This section determines the thickness of a film with (001) faces at which BiPO4 (Cmcm) has a mean nearest-neighbour distance of 1.684 Å, within 0.001 Å, using PBEsol in GPAW 26.7.0. Calculations can only be run at 3.6, 7.2, 10.8 and 14.4 Å.

A first run at 3.6 Å results in 1.664 Å. A value that is too low, from a first run at an extreme setting, leaves settings on one side only. Next in line was 7.2 Å, which gave 1.678 Å.

The last step went the right way but not far enough, so the next run is at 10.8 Å, further on. It gives 1.681 Å. Still short of the target after a step in the right direction, the search moves on to 14.4 Å, which gives 1.684 Å. The target is reached at 14.4 Å, with 1.684 Å.